This search varies the pressure for LuScAl2O6 (P2_1/c) until its change in volume per atom comes within 0.2 % of -2.3 %. Each run uses PBEsol in VASP 6.6.1. Runs are possible only at 3, 6, 9 and 12 GPa.

We start at 12 GPa and get -6.7 %.

The first run uses the setting at one end of the range and gives a value that is too low. Only settings on one side remain, so 9 GPa comes next. It gives -5.4 %.

A linear estimate places the target at about 1.8 GPa. Since 3 GPa is the nearest available setting, the next run uses it and gives -2.2 %.

That is within the tolerance. The search ends after three runs.

The following table gives every run, in the order it was made.

| pressure (GPa) | change in volume (%) |
|---|---|
| 12 | -6.7 |
| 9 | -5.4 |
| 3 | -2.2 |